This part looks for the pressure that gives AgBr (rock salt) a Grüneisen parameter of 2.3, within 0.1. All runs use PBEsol in VASP 6.6.1. Calculations are only available at the following settings: 2, 4, 6 and 8 GPa.

The starting point is 4 GPa, with a result of 2.0. This is below the target, and one point is not enough to show which way to move. A second run at 8 GPa gives 1.8. Since the last step made things worse, the next run is on the other side, at 2 GPa, and it gives 2.3. This meets the target of 2.3 within the tolerance, so no further runs are needed.